The electron affinity of HfSiC2 (P3m1) was calculated with VASP at the PBEsol level for several values of the thickness of a film with (11-20) faces, until a value of 3.25 eV was reached within 0.04 eV. No runs are possible at settings other than 5, 6.7, 8.4 and 10.1 Å.

A value of 2.49 eV resulted from the initial run at 10.1 Å. The first run was performed at an end of the range of settings and fell short of the target. The remaining candidates therefore lay on one side only, and the calculation was repeated with 6.7 Å, giving 2.67 eV. The direction of the last step was correct, but a larger change was needed. At 5 Å, a value of 3.27 eV was found. This is within the tolerance, and the search was therefore ended.